Here the question is at what biaxial strain in the (11-20) plane the volume per atom of NbCu3Se3S (R3m) comes to 22.627 Å³ within 0.050 Å³, and it is answered by PBE calculations run in VASP. At -1, 0, +1 and +2 %, and at no other setting, runs could be performed.

At 0 %, the initial value is 22.899 Å³.
Given that stretching a crystal usually gives it more volume, and that the value so far is too high, the next setting is -1 %. It gives 22.594 Å³.
Since this is within the tolerance, no further runs are needed, and the search is complete after two runs.